Search among crystals that contain lead for a set mean nearest-neighbour distance

Using UPET with PET-MAD-S 1.6, candidates among 12 crystals that contain lead are calculated one by one until one has a mean nearest-neighbour distance of 3.506 Å, within 0.040 Å. Already available for all candidates is the mean atomic mass:

| candidate | structure | mean atomic mass (u) |
|---|---|---|
| Ca2Ga3Pb3 | P-4m2 | 113.9 |
| Ag2PbO2 | C2/c | 91.0 |
| PtPb3TeSe3 | P4/mmm | 147.6 |
| SnPb4Te3SeS | Imm2 | 144.1 |
| SiPb3S8 | R-3m | 75.5 |
| SnPb3 | I-42d | 185.1 |
| LaPb3 | Cu3Au type | 190.1 |
| Cd2PbTe2Se | Cm | 127.7 |
| SnPb7Se4S4 | Cmmm | 125.8 |
| Pb4TeSe3 | C2/m | 149.2 |
| Pb2SbBr | P4/mmm | 154.0 |
| Si4Ge4PbC | R3m | 62.2 |

For crystals that contain lead, earlier results link a higher mean atomic mass with a larger mean nearest-neighbour distance in most cases. Candidates are picked with this in mind. Starting with Pb2SbBr, the mean nearest-neighbour distance comes out at 3.156 Å. To bring the value up, LaPb3 is chosen (mean atomic mass 190.1 u, higher). Result: 3.499 Å. Match found. The search ends with this crystal.